**Films that contain germanium: identification of a crystal with a specified ionisation energy**

Target: an ionisation energy of 8.7 eV within 0.1 eV, among 14 films that contain germanium. Each candidate was calculated individually with LDA using VASP 6.6.1. Atomic positions and cell parameters were taken from earlier relaxations with PBEsol.

The candidates and their band gaps, as obtained in earlier calculations, are as follows.

| candidate | crystal structure | film | band gap (eV) |
|---|---|---|---|
| SnGeSiC(11-20) | P3m1 | 7.4 Å | 0.2 |
| GeSnSeS(11-20) | R3m | 6.0 Å | 0.4 |
| Ge2SnSe3(010) | Cm | 6.0 Å | 0.6 |
| GeTe(11-20) | R3m | 16.6 Å | 0.5 |
| In2Ge2O7(110) | C2/m | 15.7 Å | 1.5 |
| GeSnPbC(11-20) | P3m1 | 4.0 Å | 0.4 |
| GeSn2C(100) | Pmn2_1 | 7.8 Å | 0.3 |
| Cu2GeS3(010) | Cc | 16.7 Å | 0.4 |
| Si3Ge2(001) | C2/m | 10.6 Å, H-capped | 1.2 |
| SiGeO4(110) | I4_1md | 8.6 Å | 2.9 |
| Si2GeC(010) | Cm | 6.8 Å | 0.3 |
| Ge2SiN4(010) | P2_1/m | 4.5 Å | 0.6 |
| Ge2TeS(010) | Cm | 9.9 Å | 0.5 |
| Ti2GeSnO8(010) | Immm | 9.8 Å | 1.0 |

Earlier results for films that contain germanium show that those with a larger band gap mostly have a higher ionisation energy. This trend guided the choice of candidates.

Starting with GeTe(11-20), the ionisation energy comes out as 4.9 eV. The value lies below the target. SiGeO4(110), whose band gap is larger at 2.9 eV, was calculated next and gives 8.8 eV. This crystal is the one sought, and the search ends after two runs.